Calculations with HSE06 in Quantum ESPRESSO, done one candidate at a time, were used to find which of 13 crystals of space group Fm-3m has a minimum direct gap of 3.46 eV, within 0.07 eV. Geometries come from an earlier relaxation with PBEsol.

For guidance, the known mean atomic mass of every candidate is listed below.

```
candidate  mean atomic mass (u)
Ba2CaWO6                     59
Ba2ZnWO6                     62
Ba2CdWO6                     67
Cs2NiF6                      49
Rb2PdCl6                     54
Rb2HfCl6                     62
KLaTi2O6                     37
Ca2RuH6                      21
Rb2TiCl6                     48
Cs2HfCl6                     73
Ba2ScNbO6                    51
Ba2RuH6                      42
Cs2PtF6                      64
```

For crystals of space group Fm-3m, previous results show a trend: higher mean atomic mass, mostly larger minimum direct gap. The choice of candidates follows it.

Starting with Ba2CdWO6, the minimum direct gap comes out as 4.34 eV. Since the value is too high, a lower mean atomic mass is needed. Ba2ScNbO6, with 51 u, gives 4.23 eV. Above target, so the next candidate has a lower mean atomic mass: KLaTi2O6 at 37 u. It gives 3.27 eV. A straight line through the last two results puts the target at a mean atomic mass of about 40 u. The closest remaining candidate is Ba2RuH6 (42 u), which gives 3.42 eV. That is close enough to 3.46 eV to be within the tolerance, so this crystal is the one sought.